For VB2 (P6/mmm), the biaxial strain in the (0001) plane required for a maximum zone-centre phonon frequency without LO shift of 1030.3 cm⁻¹ within 5.0 cm⁻¹ is located by successive PBE runs in VASP 6.6.1. Calculations are available only at the following settings: -3, -2, -1 and 0 %.

An initial run at 0 % gives 921.5 cm⁻¹. An extreme setting was tried first. Its result was too low, which leaves only the settings on one side of it. Of these, -2 % is run next and gives 993.3 cm⁻¹. The linear estimate is -3.0 %. The nearest setting, -3 %, is calculated next and gives 1031.3 cm⁻¹. As this is within tolerance of the target value, no further runs are needed.